### Locating a crystal with a set ionisation energy among films that contain silicon

Objective: an ionisation energy of 4.67 eV ± 0.10 eV among 10 films that contain silicon. Method: r2SCAN in VASP 6.6.1, one candidate per run. Earlier calculations give the following values of mean nearest-neighbour distance for the candidates.

| candidate | crystal structure | film | mean nearest-neighbour distance (Å) |
|---|---|---|---|
| NbSi3C4(11-20) | R3m | 6.3 Å | 1.84 |
| HfSiC2(11-20) | R3m | 5.0 Å | 1.92 |
| Cu2SiSeS2(010) | Imm2 | 16.5 Å | 2.19 |
| Si3N4(0001) | P6_3/m | 7.3 Å | 1.67 |
| Si2GeN4(010) | P2_1/m | 4.4 Å | 1.69 |
| SiN2(001) | Pa-3 | 4.4 Å | 1.59 |
| MgSiO3(11-20) | R3c | 7.3 Å | 1.72 |
| HfSiO4(010) | Cmmm | 13.1 Å | 1.84 |
| K2PtSi2(11-20) | P-3m1 | 5.7 Å | 2.61 |
| SiO2(110) | I-42d | 8.8 Å | 1.58 |

Earlier results for films that contain silicon show that those with a larger mean nearest-neighbour distance mostly have a lower ionisation energy. This guides the choice of candidates.

Run 1: HfSiO4(010), 7.50 eV.

The result is too high. Cu2SiSeS2(010), with a larger mean nearest-neighbour distance (2.19 Å), follows and gives 4.65 eV.

This is the crystal that was looked for, and the search ends.